We now use tblite 0.8.0 and GFN1-xTB to find out at what biaxial strain in the (0001) plane the volume per atom of BeSe (wurtzite) comes to 17.5 Å³, allowing a tolerance of 0.1 Å³. We are limited to a fixed set of settings here, namely -3, -1.5, 0, +1.5 and +3 %, so no other values can be chosen.

A first run at 0 % returns 17.0 Å³. With the value currently too low, we can use the fact that stretching a crystal usually gives it more volume. This points us to +3 %, which gives 18.0 Å³. A straight line through the last two runs reaches the target at about +1.5 %. The nearest setting available is +1.5 %, which gives 17.5 Å³. This is within the tolerance, so the search ends here.